Search over biaxial strain in the (110) plane for a target maximum zone-centre phonon frequency without LO shift in SnO2 (rutile)

At which biaxial strain in the (110) plane does the maximum zone-centre phonon frequency without LO shift of SnO2 (rutile) come to 785.48 cm⁻¹, within 4.00 cm⁻¹? The question was answered with r2SCAN calculations carried out in VASP 6.6.1. Runs are available at -2, -1, 0, +1 and +2 % and at no other settings, which means the setting in question can only be one of these.

At 0 %, the first value obtained is 764.60 cm⁻¹.
Being too low, this value calls for a second run to settle the direction, made at -1 % and giving 786.44 cm⁻¹.
This lies within the tolerance, so the search ends here after two runs.
Between the runs, a value of exactly 785.48 cm⁻¹ would correspond to about -0.96 %.